Take MgZn7Se2S6 (P3m1). We change its biaxial strain in the (0001) plane until the strain normal to the plane is −1.37 %, within 0.20 %. The calculations are PBEsol, done in GPAW 26.7.0. The catch is that runs exist for -3, -1.5, +1.5 and +3 % and for nothing in between.

At −3 %, the first run gives 2.08 %. Right now we are too high. From physics, a crystal that is stretched in a plane usually gets thinner across it. So the next run should use +1.5 %. That run gives −0.99 %. Right direction, too small a step. We push on to +3 %. The result is −1.94 %. The search ends without a match. The results for +1.5 % and +3 % lie on either side of −1.37 %. These settings are neighbours, and neither is within the tolerance. +1.5 % is closest, with −0.99 %. Between them, a straight line crosses the target at about +2.1 %.